Calculations with r2SCAN, performed in VASP, are used to determine the biaxial strain in its plane at which MoSeS (single layer) attains a minimum direct gap of 1.32 eV, to within 0.02 eV. The set of settings at which calculations were possible is limited to -3, -1.5, 0, +1.5 and +3 %.

At 0 %, the initial run yields 1.61 eV. As the value is too high and the direction of change is not yet known, a further calculation is performed at -3 %. It gives 1.77 eV. Since the value moved away from the target, the search turns to the other side, where a calculation at +3 % gives 1.32 eV. Since this agrees with the target of 1.32 eV to within the tolerance, the search concludes after three runs.